# Finding a crystal with a set volume per atom among crystals of space group P-4m2

The search covers 8 crystals of space group P-4m2, looking for a volume per atom of 27.586 Å³ within 0.700 Å³. I calculated the volume per atom for one candidate at a time, with PBE in VASP. The mean atomic mass of every candidate was known beforehand. Here it is:

```json
[
  {"candidate": "RbCd2Hg2As3", "mean atomic mass (u)": 117.0},
  {"candidate": "AlBP2", "mean atomic mass (u)": 24.9},
  {"candidate": "LiTlSnAs2", "mean atomic mass (u)": 96.0},
  {"candidate": "HfNbO4", "mean atomic mass (u)": 55.9},
  {"candidate": "La2CuAgGe4", "mean atomic mass (u)": 92.5},
  {"candidate": "Ca3LaSi8", "mean atomic mass (u)": 40.3},
  {"candidate": "TaAlO4", "mean atomic mass (u)": 45.3},
  {"candidate": "GaIn3As2P2", "mean atomic mass (u)": 78.2}
]
```

A helpful pattern from earlier work on crystals of space group P-4m2 is that those with a higher mean atomic mass mostly have a larger volume per atom. We can use that to decide which candidate to try.

I started with La2CuAgGe4, which gives 22.657 Å³. The value is too low. Going to a higher mean atomic mass leads to RbCd2Hg2As3 at 117.0 u, which gives 27.264 Å³. That is close enough to 27.586 Å³, so the search stops with this crystal.